Finding a wanted density of states near the Fermi level among crystals that contain mercury

Which of 11 crystals that contain mercury has a density of states near the Fermi level of 0.212 states/eV per atom, within 0.020 states/eV per atom? To answer this, the density of states near the Fermi level is computed with PBE, using Quantum ESPRESSO 7.5, for one candidate at a time. The crystal structures were relaxed beforehand with a different method, PBEsol. Each candidate's mean atomic mass is known beforehand and appears in the following table.

| candidate | structure | mean atomic mass (u) |
|---|---|---|
| NaAgHgO2 | I4mm | 72.7 |
| LiHg | R-3m | 103.8 |
| Hg5Te3S2 | I4/mmm | 145.0 |
| Ba2CdHgO4 | P4/mmm | 81.5 |
| HgTe | rock salt | 164.1 |
| Ba2CuHgO4 | P4/mmm | 75.3 |
| HgSn4S5 | I4/mmm | 83.6 |
| Hg3PbTe3Se | P4/mmm | 158.8 |
| LiAl2Hg2 | P4/nmm | 92.4 |
| KHgCl3 | cubic perovskite | 69.2 |
| CdHg | WC type | 156.5 |

Among crystals that contain mercury, a higher mean atomic mass has mostly gone with a higher density of states near the Fermi level in earlier results, and the search makes use of this. Starting with Ba2CuHgO4, the search obtains a density of states near the Fermi level of 0.089 states/eV per atom. This is too low, so the next candidate should have a higher mean atomic mass: LiHg, with 103.8 u. It gives 0.318 states/eV per atom. A straight line through the last two results places the target at a mean atomic mass of about 90.6 u. Of the remaining candidates, LiAl2Hg2 comes nearest, with 92.4 u, and it gives 0.414 states/eV per atom. With LiAl2Hg2, the result moves away from the target rather than toward it. The mean atomic mass is evidently not all that counts, and further candidates are needed. Because the last result is too high, the search moves to a crystal with a lower mean atomic mass, namely Ba2CdHgO4 (81.5 u). The result is 0.153 states/eV per atom. The last two results, joined by a straight line, indicate a mean atomic mass of about 84.0 u. The next candidate is therefore HgSn4S5, whose mean atomic mass of 83.6 u is closest, and the calculation gives 0.225 states/eV per atom. This is close enough to the target of 0.212 states/eV per atom, and the search among the crystals ends here.